# Finding the biaxial strain in the (0001) plane that gives GdScIn (P6_3/mmc) a chosen strain normal to the plane

At which biaxial strain in the (0001) plane does the strain normal to the plane of GdScIn (P6_3/mmc) reach 0.3 %, within 0.1 %? Calculations with PBEsol in VASP answer this. The possible settings are -1.6, -0.8, +0.8 and +1.6 %. Values between them were not calculated.

The first run is made at +0.8 %. The result is −0.2 %. The last result was too low. In general, a crystal that is stretched in a plane usually gets thinner across it. This led to −1.6 % as the next setting, with a result of 0.5 %.

A straight line through the last two runs reaches the target at about −0.91 %. The nearest available setting is −0.8 %. It gives 0.2 %. This is close enough to the target. The search took three runs in all.

Each run described above is listed below. The rows follow the order of the runs.

```
strain (%)  normal strain (%)
0.8                      −0.2
−1.6                      0.5
−0.8                      0.2
```